Which of 10 single layers has a work function of 5.853 eV, within 0.040 eV? We calculate the work function for one candidate at a time with PBE in the unnamed code. For each candidate, the mean nearest-neighbour distance is known from earlier calculations. The table shows these values.

```
candidate      mean nearest-neighbour distance (Å)
TiSnS4                                        2.49
TiTaMo2Se8                                    2.55
TaSnTe4                                       2.84
In2Sb2Te3SeS2                                 2.78
TaSnS4                                        2.50
TaWS4                                         2.44
ZrTeSe                                        2.77
TaSnSe4                                       2.63
FeCl2                                         2.47
ZrTiSe4                                       2.61
```

Among single layers, a larger mean nearest-neighbour distance mostly goes with a smaller work function. Earlier results show this, and the search uses it. The first candidate is ZrTeSe. Its work function comes out as 4.856 eV. This is too low. So a crystal with a smaller mean nearest-neighbour distance is next: TaWS4, with 2.44 Å. It gives 5.873 eV. This crystal meets the target of 5.853 eV. The search ends here.